Finding a set density of states near the Fermi level among crystals of space group P4mm

Question: which of 9 crystals of space group P4mm has a density of states near the Fermi level of 1.18 states/eV per atom, within 0.02 states/eV per atom? The density of states near the Fermi level is calculated with WC in GPAW 26.7.0, one candidate at a time. Before these calculations, all structures had been relaxed with r2SCAN.

Known mean atomic mass for each candidate:

```
candidate   mean atomic mass (u)
Ca4SnBi                    81.33
TiNbCu2                    66.97
Ca4InBi                    80.69
Ba2VBiN4                   73.83
Hf3TiCN3                   79.67
TiCo3Ru3Mo                 77.98
Ba2VSbN4                   62.92
Ca4AlBi                    66.05
MgCdCu2O4                  40.98
```

For crystals of space group P4mm, mean atomic mass and density of states near the Fermi level mostly rise together: a higher mean atomic mass, a higher density of states near the Fermi level. This guides which candidate comes next.

The search starts with MgCdCu2O4. The result is 0.27 states/eV per atom.

Below the target. A higher mean atomic mass is needed, so TiCo3Ru3Mo comes next, with 77.98 u. Its result is 1.17 states/eV per atom.

This is the crystal searched for. The search ends.